Goal: which of 14 films with (110) faces has a minimum direct gap of 1.0 eV, within 0.2 eV? Minimum direct gap calculated one candidate at a time, with r2SCAN+rVV10 in the unnamed code. Below is the mean nearest-neighbour distance for every candidate, taken from earlier calculations.

<table>
<tr><th>candidate</th><th>crystal structure</th><th>film</th><th>mean nearest-neighbour distance (Å)</th></tr>
<tr><td>HgZnTe2(110)</td><td>I-42d</td><td>8.9 Å</td><td>2.6450</td></tr>
<tr><td>BeO(110)</td><td>P4_2/mnm</td><td>11.4 Å</td><td>1.5511</td></tr>
<tr><td>Cs3AlF6(110)</td><td>Fm-3m</td><td>6.5 Å</td><td>2.1300</td></tr>
<tr><td>SrGeF6(110)</td><td>Fm-3m</td><td>8.9 Å</td><td>1.8650</td></tr>
<tr><td>YScInN3(110)</td><td>I4mm</td><td>4.7 Å</td><td>2.2184</td></tr>
<tr><td>Si2N2O(110)</td><td>Cmc2_1</td><td>9.4 Å</td><td>1.6455</td></tr>
<tr><td>YPtSb(110)</td><td>half-Heusler</td><td>4.6 Å</td><td>2.6778</td></tr>
<tr><td>Cs2PtI2Br4(110)</td><td>–</td><td>8 Å, I at the surface</td><td>2.7959</td></tr>
<tr><td>YTaO4(110)</td><td>C2/c</td><td>9.5 Å</td><td>1.9530</td></tr>
<tr><td>LuVO4(110)</td><td>I4_1/amd</td><td>7.5 Å</td><td>1.7912</td></tr>
<tr><td>Ba2YNbO6(110)</td><td>Fm-3m</td><td>6.0 Å</td><td>2.1086</td></tr>
<tr><td>MgZnTe2(110)</td><td>I-42d</td><td>20.0 Å</td><td>2.6574</td></tr>
<tr><td>HfO2(110)</td><td>P4_2/mnm</td><td>6.9 Å</td><td>1.9847</td></tr>
<tr><td>TiNiGe(110)</td><td>half-Heusler</td><td>11.9 Å</td><td>2.3802</td></tr>
</table>

We pick using a trend seen before in films with (110) faces. Those with a larger mean nearest-neighbour distance mostly have a smaller minimum direct gap. The trend is not assumed beyond films with (110) faces.

First calculation, SrGeF6(110): 5.5 eV. Too high. Next comes Cs2PtI2Br4(110), whose mean nearest-neighbour distance is larger at 2.7959 Å. Its result is 1.1 eV. This is the one. We stop here.